Calculations with PBE in the unnamed plane-wave code determine the pressure that brings the mean nearest-neighbour distance of Sr2ZrTiO6 (I4/m) to 2.112 Å within 0.002 Å. Only the settings 0, 2, 4, 6 and 8 GPa are available for runs.

First run at 0 GPa gives 2.122 Å. Current value: too high. Because pressure usually brings the atoms closer together, the search moves to 4 GPa and obtains 2.104 Å. A straight line through the last two runs reaches the target at about 2.2 GPa. The nearest available setting, 2 GPa, gives 2.113 Å. That matches 2.112 Å within tolerance, and the search stops here, after three runs.

Each run above, listed in sequence:

```
pressure (GPa)  mean nearest-neighbour distance (Å)
0                                             2.122
4                                             2.104
2                                             2.113
```